This section searches 16 crystals of space group P-6m2 that contain oxygen for a minimum direct gap of 3.633 eV, with a tolerance of 0.200 eV. Each candidate is calculated in turn with r2SCAN using GPAW. The following table gives the known mean atomic mass of every candidate.

```json
[
  {"candidate": "MgIn2GeO6", "mean atomic mass (u)": 42.3},
  {"candidate": "BaSrPt2O6", "mean atomic mass (u)": 71.1},
  {"candidate": "TiSiO4", "mean atomic mass (u)": 23.3},
  {"candidate": "ZrSiO4", "mean atomic mass (u)": 30.6},
  {"candidate": "Sc2AlInO6", "mean atomic mass (u)": 32.8},
  {"candidate": "Mg5ZnO6", "mean atomic mass (u)": 23.6},
  {"candidate": "CsCa4AsO3", "mean atomic mass (u)": 46.2},
  {"candidate": "CsPbHCO3", "mean atomic mass (u)": 57.3},
  {"candidate": "Mg3ZnO4", "mean atomic mass (u)": 25.3},
  {"candidate": "KCdGeO3F", "mean atomic mass (u)": 41.6},
  {"candidate": "NaCdCO3F", "mean atomic mass (u)": 30.6},
  {"candidate": "RbCdHCO3", "mean atomic mass (u)": 37.0},
  {"candidate": "LuSc2AlO6", "mean atomic mass (u)": 38.8},
  {"candidate": "HfSiO4", "mean atomic mass (u)": 45.1},
  {"candidate": "Cs6CuAgO2", "mean atomic mass (u)": 100.1},
  {"candidate": "KSrGeO3F", "mean atomic mass (u)": 38.0}
]
```

Within crystals of space group P-6m2 that contain oxygen, earlier results link a higher mean atomic mass to a smaller value of minimum direct gap in most cases. The candidates are chosen accordingly.

The search starts with CsCa4AsO3, whose minimum direct gap comes out as 2.231 eV.

The result lies below the target. The search therefore moves to Mg3ZnO4, whose mean atomic mass is lower at 25.3 u, and obtains 3.311 eV.

Because the result is too low, TiSiO4 is calculated next. Its mean atomic mass of 23.3 u is lower, and it yields 4.416 eV.

Because the result is too high, Mg5ZnO6 is calculated next. Its mean atomic mass of 23.6 u is higher, and it yields 3.501 eV.

This is the crystal that was looked for, and the search ends.